# Tuning the minimum direct gap of AlAs (zinc blende) by pressure

At which pressure the minimum direct gap of AlAs (zinc blende) reaches 2.32 eV, within 0.03 eV, is determined below by a series of PBE calculations in Quantum ESPRESSO. The available runs are restricted to the settings 0, 2, 4 and 6 GPa.

At 0 GPa, the first run yields 1.73 eV. Because the initial run was made at the extreme setting and its value was too low, the search could continue in one direction only. At 4 GPa the value is 2.15 eV.

A linear estimate from the last two runs places the target near 5.6 GPa. The closest setting available, 6 GPa, yields 2.33 eV. The result agrees with the target of 2.32 eV within the tolerance, so no further run is needed.